It is to be determined at which strain along [11-20] under uniaxial stress the density of Ru (hcp) reaches 12.344 g/cm³, within 0.020 g/cm³. This is answered by calculations with EAM in LAMMPS. The available settings are limited to -1.5, -0.75, 0, +0.75 and +1.5 %, and no runs are possible at other values.

The first run is made at +1.5 % and gives 12.035 g/cm³. Because stretching a crystal usually lowers its density and the current value is too low, +0.75 % is chosen for the next run. It yields 12.294 g/cm³.

Moving on in the same direction, a run at -0.75 % is made, giving 12.402 g/cm³. The last two runs are joined by a straight line, which meets the target at roughly +0.06 %. A run at 0 %, the nearest available setting, yields 12.358 g/cm³. The search therefore ends, the target of 12.344 g/cm³ having been reached within the tolerance after four runs.